Which of 9 crystals of space group P2_1/c that contain oxygen has a transverse speed of sound of 3.6 km/s, within 0.1 km/s? Transverse speed of sound is calculated for one candidate at a time with MACE-MPA-0+D3(BJ) in MACE. Earlier calculations give the following volume per atom for each candidate.

\begin{tabular}{lr}
\hline
candidate & volume per atom (Å³) \\
\hline
ZrGeO4 & 11.244 \\
CaBeO4 & 9.645 \\
BaCaO4 & 15.393 \\
NaTeHO4 & 13.786 \\
HfO2 & 11.565 \\
HfGeO4 & 10.940 \\
Sr2TaBiO6 & 14.808 \\
TeSeO6 & 11.154 \\
ScTaPb2O6 & 13.512 \\
\hline
\end{tabular}

Trend used for selection, valid for crystals of space group P2_1/c that contain oxygen: a larger volume per atom usually goes with a lower transverse speed of sound, according to earlier results.

Candidate 1: Sr2TaBiO6, result 2.6 km/s. This is too low, so a crystal with a smaller volume per atom is next: HfO2, with 11.565 Å³. It gives 3.0 km/s. Below target. A candidate with a smaller volume per atom is taken: CaBeO4, volume per atom = 9.645 Å³, giving 3.9 km/s. Fitting a straight line to the last two points gives a volume per atom of about 10.285 Å³. HfGeO4, at 10.940 Å³, is the nearest match left. It yields 3.6 km/s. This is the crystal being searched for, and the search ends.